### A target effective hole mass among crystals of space group P-6m2 that contain oxygen

The question: which of 10 crystals of space group P-6m2 that contain oxygen has an effective hole mass of 2.42 mₑ, within 0.07 mₑ? We calculate the effective hole mass with PBE in GPAW 26.7.0, one candidate at a time.

For reference, these are the band gaps of the candidates from earlier calculations.

```
candidate  band gap (eV)
SrCaO2              3.14
CaPbO2              1.45
La2InBiO6           1.31
Al2CuAuO4           1.04
NaCa4AsO3           0.84
CsCa4AsO3           1.45
BaCaO2              2.62
KCa4AsO3            1.27
Na2SrSnO4           0.42
RbCa4AsO3           1.33
```

Earlier results for crystals of space group P-6m2 that contain oxygen show that those with a larger band gap mostly have a smaller effective hole mass. We use this to guide the choice.

The first candidate is KCa4AsO3, and its effective hole mass comes out as 2.18 mₑ. Too low, so we move to a smaller band gap and try Al2CuAuO4 (1.04 eV), which gives 0.51 mₑ. The rule of thumb fails for Al2CuAuO4, whose result moves away from the target. The band gap is not everything, so the search goes on. Since the result is below the target, we pick Na2SrSnO4, with a smaller band gap of 0.42 eV. Result: 2.91 mₑ. Drawing a straight line through the two latest results, we expect the target near a band gap of 0.55 eV. We take NaCa4AsO3 (0.84 eV) and get 2.41 mₑ. Close enough to 2.42 mₑ. This crystal is the one we were after.